This part searches for a value of the thickness of a film with (110) faces that brings the mean nearest-neighbour distance of ZnS (zinc blende) to 2.322 Å. Results within 0.003 Å count as a match. The method is PBE, and the program is the unnamed code. The set of possible settings is 3.9, 7.7, 11.6 and 15.4 Å, and no others can be run.

I started at 7.7 Å. This gives 2.295 Å. The result is below the target. With only one run, the direction is not yet known. A second run at 11.6 Å gives 2.312 Å.

The value moved toward the target, but it did not reach it. So I went further, to 15.4 Å. The result is 2.322 Å. At 15.4 Å, the value is 2.322 Å. This counts as a match for 2.322 Å. In total, three runs were made.